Which isotropic strain gives BAs (zinc blende) a minimum direct gap of 3.38 eV, within 0.01 eV? To find out, we calculate the minimum direct gap with PBEsol in the unnamed plane-wave code at several settings. The choice is restricted to -3.18, -2.06, -0.55, 0, +1.8 and +2.6 %, since these are the only settings at which a run can be made.

At 0 %, the starting point, the result is 3.25 eV.

We are below the target, and one run cannot show the way. A second run, at +1.8 %, gives 3.19 eV.

The last two points, joined by a straight line, reach the target at about -3.90 %. At -3.18 %, the nearest setting, the result is 3.38 eV.

This result lies within the tolerance, which completes the search.